Target: a minimum direct gap of 3.10 eV, within 0.10 eV. Candidates: 15 crystals that contain tin. Method: r2SCAN in the unnamed plane-wave code, one calculation at a time.

From earlier calculations, the mean nearest-neighbour distance is known for every candidate. It is listed below.

| candidate | mean nearest-neighbour distance (Å) |
|---|---|
| Ti2SnPb3O9 (Cmmm) | 2.10 |
| ZrSn3C4 (P-43m) | 2.19 |
| SnPb3Se4 (C2/m) | 3.05 |
| GaAuSnS4 (I-4) | 2.34 |
| RbKSn2O3 (R-3m) | 2.32 |
| SnSiO4 (C2/m) | 1.69 |
| Hf3SnO8 (Amm2) | 2.04 |
| Sn3CO8 (C2) | 1.76 |
| Si7Sn (Pmm2) | 2.38 |
| Zn3Al2SnO8 (Cm) | 1.92 |
| SnPb3Te2Se2 (Pm) | 3.00 |
| Ag2SnTe3 (Cmc2_1) | 2.77 |
| SrTiSnPbO6 (Pmm2) | 2.07 |
| Cd2Sn2AsP3 (C2) | 2.55 |
| SrCaHfSnO6 (Pmmm) | 2.20 |

In crystals that contain tin, the minimum direct gap is mostly smaller where the mean nearest-neighbour distance is larger. Earlier results show this, and we use it to choose.

The first candidate is Ti2SnPb3O9. Its minimum direct gap comes out at 2.73 eV. Too low. Next comes a crystal with a smaller mean nearest-neighbour distance, Hf3SnO8 (2.04 Å). Result: 3.75 eV. The result is above the target. So the next pick is SrTiSnPbO6, with a larger mean nearest-neighbour distance of 2.07 Å. It gives 3.16 eV. That is close enough to 3.10 eV. This crystal is the answer.